Selecting among crystals that contain indium by mean nearest-neighbour distance

The question is which of 13 crystals that contain indium has a mean nearest-neighbour distance of 1.990 Å, within 0.040 Å. The mean nearest-neighbour distance is calculated for one candidate at a time, with PBEsol in VASP 6.6.1. Before the search, the mean atomic mass is known for all candidates. Here are the values.

| candidate | structure | mean atomic mass (u) |
|---|---|---|
| InAuS2 | R-3m | 93.98 |
| InCuTe2 | R3m | 108.39 |
| Ga2InBi2P | I-4m2 | 117.20 |
| Zr2In2CN3 | P4/mmm | 58.27 |
| Cs2InAgBr5Cl | I4mm | 92.35 |
| V3InCu3Pd | P4mm | 70.59 |
| YAlIn2N4 | Cmmm | 50.19 |
| GaIn3BiP3 | Pmm2 | 89.51 |
| HfIn2WO7 | Cm | 64.00 |
| YGaIn4N6 | P-3m1 | 58.50 |
| In3Cu | Cu3Au type | 102.00 |
| InSe | CsCl type | 96.90 |
| ScZn2GaIn2O8 | Pm | 43.08 |

Among crystals that contain indium, a higher mean atomic mass mostly goes with a larger mean nearest-neighbour distance. Earlier results show this. We use it to choose the next candidate. First, GaIn3BiP3 is calculated. Its mean nearest-neighbour distance is 2.518 Å. The value is too high. We therefore choose a crystal with a lower mean atomic mass. That crystal is Zr2In2CN3, with 58.27 u. It gives 2.294 Å. The result is too high. The search moves to a lower mean atomic mass. The next candidate is ScZn2GaIn2O8, at 43.08 u. It yields 1.997 Å. This is within the tolerance of the target. This crystal is the one we were looking for.